We ask at which strain along [010] under uniaxial stress the density of TiVO4 (Cmmm) reaches 4.43 g/cm³, within 0.01 g/cm³. PBE calculations in VASP answer this. Calculations are available only at -3, -2, -1 and 0 %.

Run one uses -1 % and gives 4.37 g/cm³.

The current result is too low. It is known that stretching a crystal usually lowers its density. The search therefore moves to -3 %, which gives 4.43 g/cm³.

It matches the target of 4.43 g/cm³ within the tolerance. No further runs are needed.